Goal: find the pressure that gives PbZrO3 (cubic perovskite) a lattice parameter a of 4.19 Å, to within 0.01 Å. Method: PBE in VASP. Runs are possible only at 0, 4, 8 and 12 GPa.

We start at 4 GPa. The result is 4.15 Å.

We try 0 GPa next, because the value is too low and pressure usually shortens the lattice parameters. The run gives 4.19 Å.

This is within the tolerance. The search ends after two runs.